## Pressure as a control on the volume per atom of Sn2Se3S (P3m1)

The aim here is to find the pressure at which Sn2Se3S (P3m1) attains a volume per atom of 22.4 Å³, to within 0.1 Å³. The volume per atom is computed with PBE+D3(BJ) in VASP 6.6.1. Calculations are available only at the following settings: 0, 1.5, 3, 4.5 and 6 GPa.

We begin at 0 GPa, where the calculation yields 24.8 Å³. The current value is too high, and the physics offers a clear guide here: pressure lowers the volume per atom. Following this, the search turns to 3 GPa, where the value is 23.0 Å³. Fitting a straight line to the last two results gives an estimate of about 4.0 GPa. The nearest available choice is 4.5 GPa, where the calculation returns 22.4 Å³. This meets the target of 22.4 Å³ within the tolerance, which concludes the search after three runs.